The surface energy of PtRu2 (Immm) as a function of thickness of a film with (001) faces: locating a target value

Aim of this experiment: find the thickness of a film with (001) faces that brings the surface energy of PtRu2 (Immm) to 3.632 J/m² (tolerance 0.007 J/m²). Method: PBEsol, as implemented in Quantum ESPRESSO. The runs can only be carried out at the following settings: 4.1, 8.2, 12.2 and 16.3 Å.

We start at 16.3 Å and obtain 3.654 J/m². The first run used a setting at one end of the available range, and its result came out too high. Only settings on one side are left to try, so the next run uses 12.2 Å. It gives 3.637 J/m². Since this value is within the tolerance, we stop here, after two runs.